**Search over biaxial strain in the (001) plane for a prescribed mean nearest-neighbour distance of Sr2TaRuO6 (P4/mmm)**

The aim here is to find the biaxial strain in the (001) plane for which Sr2TaRuO6 (P4/mmm) has a mean nearest-neighbour distance of 2.1343 Å, to within 0.0010 Å. Calculations were carried out with VASP at the r2SCAN level. Runs are available at -0.8, 0, +0.8 and +1.6 % and at no other settings.

At 0 %, the calculated value is 2.1186 Å.

Given that stretching a crystal usually moves its atoms apart, and that the value found so far is too low, the search continues at +1.6 %. The result there is 2.1342 Å. As this falls within the tolerance, the search stops, having taken two runs in total.